## Searching among films that contain tantalum for a chosen ionisation energy

Calculations with PBEsol in VASP 6.6.1 are used to identify which of 8 films that contain tantalum reaches an ionisation energy of 5.89 eV, within 0.04 eV. The candidates are treated one at a time. Relaxation of the crystal structures preceded these calculations and was carried out with PBE. Earlier calculations provide the band gap of each candidate, as listed below.

```
candidate         crystal structure    film  band gap (eV)
LiTaO3(0001)                    R-3  19.3 Å            4.4
Ba2ScTaS6(11-20)                R-3  14.1 Å            0.9
ScTaO4(001)                    P2/c  10.3 Å            3.3
Ta2O5(100)                     Cmmm   7.7 Å            2.5
TaIrSi2(100)                 Pmn2_1   4.1 Å            0.2
YTaO4(010)                     P2/c  16.6 Å            4.1
TaAlO4(010)                    Pbcn  17.1 Å            3.2
TaNO(001)                    P2_1/c  10.3 Å            1.8
```

Previous results for films that contain tantalum reveal that the band gap and the ionisation energy tend to rise together, those with a larger band gap mostly having a higher ionisation energy. This helps to narrow the search.

1. The first candidate is Ta2O5(100), whose ionisation energy comes out as 6.50 eV.
2. The result exceeds the target, and the search turns to a smaller band gap. The choice is TaNO(001), at 1.8 eV, which yields 6.98 eV.
3. The result for TaNO(001) moved away from the target, against the rule of thumb, so the band gap is evidently not all that counts. The search continues. With the value above the target, TaIrSi2(100) is chosen for its smaller band gap of 0.2 eV. Its result is 4.84 eV.
4. A linear estimate from the last two results gives a band gap of about 1.0 eV. Ba2ScTaS6(11-20) is nearest among those left. Its band gap is 0.9 eV, and it gives 5.90 eV.

With this value close to 5.89 eV, the search has found its crystal after four runs.